# Tuning ScFe5 (P6/mmm) to a wanted mean nearest-neighbour distance by varying the pressure

To find the pressure that brings the mean nearest-neighbour distance of ScFe5 (P6/mmm) to 2.4533 Å (within 0.0020 Å), I ran a series of PBE calculations with VASP 6.6.1. For this one, runs can be done at 0, 2, 4 and 6 GPa and nowhere in between.

At 0 GPa the result is 2.4778 Å. The value so far is too high. Since pressure usually brings the atoms closer together, the next setting to try is 2 GPa, and that gives 2.4658 Å.

The linear estimate through the last two runs is about 4.1 GPa. Running the nearest setting, 4 GPa, gives 2.4546 Å. That meets the target within the tolerance, and the search ends here.